### Tuning the minimum direct gap of AlGaIn4Se3S3 (Cm) by biaxial strain in the (001) plane

The question is at which biaxial strain in the (001) plane the minimum direct gap of AlGaIn4Se3S3 (Cm) reaches 2.03 eV, within 0.03 eV. It is answered by calculations with HSE06@PBE in GPAW. The crystal structures had previously been relaxed with PBE+D3(BJ). At settings other than -2, -1, 0, +1 and +2 %, no runs could be done.

At 0 %, the first calculation yields 2.09 eV.

As the value is too high and its dependence on the setting is not yet known, a second calculation is performed at +1 %. It yields 1.93 eV. No available setting meets the tolerance. The target of 2.03 eV lies between the results for the neighbouring settings 0 % and +1 %, of which 0 % comes closer, at 2.09 eV. A straight line through the two results reaches the target near +0.4 %.